# Which of the crystals that contain tellurium has the wanted maximum zone-centre phonon frequency without LO shift

We search 11 crystals that contain tellurium for one whose maximum zone-centre phonon frequency without LO shift equals 321.37 cm⁻¹ within 6.00 cm⁻¹. Each candidate in turn gets a calculation with PET-OMat-S+D3(BJ) in UPET.

The table below lists the mean nearest-neighbour distance of every candidate, taken from earlier calculations.

```
candidate    structure  mean nearest-neighbour distance (Å)
HgPbTe2           P3m1                                2.897
Sb2Te2S            R3m                                2.897
InBi2SbTe6          Pm                                3.031
NaScTe2         I4/mcm                                2.967
ZnPbTe2          P-6m2                                2.791
Mg8Te7Se          Pmm2                                2.724
Ga8Te2Se3S3       P3m1                                2.457
Hf2TeSeS2           Pm                                2.611
Ga4TeSeS2         P3m1                                2.444
Ga4TeSe2S         P3m1                                2.470
Cd4TeS3          P-4m2                                2.584
```

Earlier results for crystals that contain tellurium guide the search. In these crystals, the maximum zone-centre phonon frequency without LO shift is mostly lower when the mean nearest-neighbour distance is larger.

The search starts with ZnPbTe2, whose maximum zone-centre phonon frequency without LO shift comes out as 205.58 cm⁻¹. A smaller mean nearest-neighbour distance should raise the value, so we try Ga4TeSeS2 (2.444 Å) and find 322.27 cm⁻¹. This crystal is therefore the one the search looks for.